This problem asks for the biaxial strain in the (0001) plane that brings the mean nearest-neighbour distance of InP (wurtzite) to 2.5377 Å, within 0.0020 Å. Each run is a PBE+D3(BJ) calculation in SIESTA. A run may be performed at each of the settings -2, -1, 0, +1 and +2 %, but at no other setting.

The first run, at +1 %, gives 2.5763 Å. It is known that stretching a crystal usually moves its atoms apart. As the value so far is too high, the next setting lies on the side this indicates, and the run at -1 % gives 2.5507 Å.

The straight line through the two most recent results meets the target at roughly -2.0 %. At -2 %, the nearest setting available, the result is 2.5371 Å. The target is thus met within the tolerance, and the search concludes after three runs.